This page records a search among 12 crystals of three elements for a mean nearest-neighbour distance of 1.8562 Å, with a tolerance of 0.0400 Å. Each candidate is calculated in turn with r2SCAN in VASP. The table below gives the mean atomic mass of each candidate, which is already known.

```
candidate                  mean atomic mass (u)
MoSiGe (Fdd2)                                66
Ca2Mn3O8 (C2/m)                              29
CaTaO3 (cubic perovskite)                    54
Si5PbC6 (P31m)                               35
K2BrCl (R-3m)                                48
Sc3GaN4 (R-3m)                               33
AlCuS2 (P1)                                  39
ZnCdTe2 (P4/mmm)                            108
InHO2 (Pmn2_1)                               37
Co2RhW (P4/mmm)                             101
SrTiO3 (Imma)                                37
Mg2TiO4 (I-42d)                              23
```

For crystals of three elements, previous results suggest that the mean nearest-neighbour distance is usually larger when the mean atomic mass is higher. This steers the search.

Starting with AlCuS2, the result is 2.2349 Å.

Too high, then, so we look for a lower mean atomic mass and pick Mg2TiO4 (23 u). The result is 1.8669 Å.

That matches the target of 1.8562 Å, and the search stops after two runs.